Problem: at which biaxial strain in the (001) plane does the volume per atom of Ge2TeS (Pm) reach 23.670 Å³, within 0.090 Å³? Calculations with PBEsol in GPAW answer this. Runs can be done only at -1, 0, +1 and +2 %.

To begin, +1 % is tried, giving 24.299 Å³. The value so far is too high. Since stretching a crystal usually gives it more volume, the next setting is 0 %, which gives 23.841 Å³. Not far enough yet, so the search continues past the last setting to −1 %, with 23.389 Å³. Between the neighbouring settings −1 % and 0 % the result passes the target of 23.670 Å³, yet both miss the tolerance. So the search ends without a match. 0 % comes closest with 23.841 Å³, and a straight line between the two points gives about −0.4 % for the target.

Each run mentioned above appears in the following table, in the order it was made.

```
strain (%)  volume per atom (Å³)
1                         24.299
0                         23.841
−1                        23.389
```